### Finding the strain along [111] under uniaxial stress that gives ZnGa2O4 (spinel) a chosen volume per atom

Calculations in UPET with PET-MAD-S 1.6 are used here. They should find the strain along [111] under uniaxial stress at which ZnGa2O4 (spinel) reaches a volume per atom of 10.31 Å³, within 0.01 Å³. Only a limited set of settings is available. It consists of 0, +1.2, +2.4 and +3.6 %.

The first run, at +3.6 %, gives 10.51 Å³. Here the result is too high. It is known that stretching a crystal usually gives it more volume. Following this, we try +1.2 %. It yields 10.38 Å³.

Next comes a linear estimate. The last two runs point to about -0.1 %. At 0 %, the closest setting, the result is 10.32 Å³. This is within the tolerance. The search ends.